## Finding the biaxial strain in the (001) plane at which AlGa5N6 (Cm) reaches a target mean nearest-neighbour distance

At which biaxial strain in the (001) plane does the mean nearest-neighbour distance of AlGa5N6 (Cm) reach 1.9195 Å, within 0.0020 Å? Calculations with PBE in VASP answer this. Calculations can be done at -3, -1.5, 0, +1.5 and +3 % and at no other setting.

The first run, at 0 %, gives 1.9450 Å. It is known that stretching a crystal usually moves its atoms apart. With the current value too high, the search continues at -1.5 %, which yields 1.9331 Å. A straight line through the two latest results crosses the target near -3.2 %. The closest available setting is -3 %, and it yields 1.9205 Å. This is within the tolerance, and the search ends.